### Selection among crystals that contain boron by minimum direct gap

We search 10 crystals that contain boron for a minimum direct gap of 1.994 eV, allowing a tolerance of 0.100 eV. Each candidate is treated individually with VASP at the r2SCAN+rVV10 level. Earlier calculations provide the formation energy for every candidate, as summarised in the following table.

| candidate | structure | formation energy (eV/atom) |
|---|---|---|
| B3PN2 | R32 | −0.7275 |
| AlBN2 | Pmm2 | −1.0233 |
| B6AsN5 | R32 | −0.7877 |
| RbMgBO3 | P6_3/mmc | −2.5598 |
| ScBN2 | Pmma | −1.0524 |
| AlBN2 | P-62m | −1.1152 |
| B3PN2 | P-6m2 | −0.1602 |
| B3AsN2 | R32 | −0.6041 |
| B3SbN2 | R32 | −0.4088 |
| AlB5P3N3 | Amm2 | −0.2029 |

Among crystals that contain boron, previous calculations indicate that a higher formation energy generally accompanies a smaller minimum direct gap, and the selection is made accordingly.

The initial candidate, AlBN2 (P-62m), returns a minimum direct gap of 3.268 eV.

With the result too high, B3SbN2 is selected for its higher formation energy (−0.4088 eV/atom). Its calculated value is 1.289 eV.

Drawing a straight line through the last two points, the target corresponds to a formation energy near −0.6604 eV/atom. Of those left, B3AsN2 is closest at −0.6041 eV/atom, and its result is 1.930 eV.

This identifies the crystal sought, and no further candidates need to be examined.